For ScFeBi2O6 (R3), the question was which biaxial strain in the (0001) plane would bring the mean nearest-neighbour distance to 2.0915 Å, within 0.0006 Å. Runs with PET-OMat-S in UPET were made to settle it. Calculations were limited to the settings -1, -0.5, 0, +0.5 and +1 %.

The first run, at +0.5 %, gave 2.0933 Å.

At this stage the value was too high. It is known that stretching a crystal usually moves its atoms apart. The search therefore continued with 0 %, and the result was 2.0905 Å.

The search stopped at the neighbouring settings 0 % and +0.5 %. Their results enclosed the target of 2.0915 Å, yet neither came within the tolerance. Of the two, 0 % came closer, giving 2.0905 Å. Interpolating in a straight line gave an estimate of about +0.18 %.